Calculations with PBEsol in the unnamed code determine which biaxial strain in the (001) plane brings the minimum direct gap of ZrO2 (I4_1/amd) to 3.92 eV, within 0.01 eV. The settings at which a run can be performed are -1, 0, +1 and +2 %, and no intermediate values are available.

The first run, at 0 %, gives 4.11 eV.

This is above the target. One run does not show which direction lowers the value, so a second run is made at +2 %. It gives 3.92 eV.

With this result inside the tolerance of the target, the search is complete.